Which of 10 films with (100) faces has an ionisation energy of 5.79 eV, within 0.07 eV? To answer this, we calculate the ionisation energy with PBE in VASP, one candidate at a time. The table below lists the band gap of each candidate, taken from earlier calculations.

```
candidate,crystal structure,film,band gap (eV)
Ga4In2SbAsP4(100),–,"8 Å, Sb at the surface",1.1
InCu3O2(100),P2,4.6 Å,0.9
HfO2(100),P4_2/nmc,19.7 Å,3.8
Sr2HfTiO6(100),I4/m,5.7 Å,3.5
Rb2SnO2(100),P2_12_12_1,5.9 Å,1.9
SnPbTeS(100),Pmmn,4.4 Å,0.6
Si3SO5(100),–,"13 Å, S at the surface",0.7
SnSiO4(100),P2_1,9.3 Å,2.5
AlGa2P3(100),Cmc2_1,5.8 Å,1.2
Zn5TeSeS3(100),Imm2,6.0 Å,1.4
```

For films with (100) faces, a larger band gap has mostly gone together with a higher ionisation energy in earlier results. We use this to decide which candidate to try.

1. We begin with InCu3O2(100). Its ionisation energy comes out as 4.36 eV.
2. That is too low, so the next candidate should have a larger band gap: Rb2SnO2(100), at 1.9 eV. It gives 2.88 eV.
3. Rb2SnO2(100) does not behave as the rule of thumb predicts, since its result moved away from the target. So other factors besides the band gap play a part, and the search continues. As the value falls short of the target, a crystal with a larger band gap is chosen next. This is HfO2(100), at 3.8 eV, and the result is 5.75 eV.

This matches the target within the tolerance, so this crystal is the one we were looking for.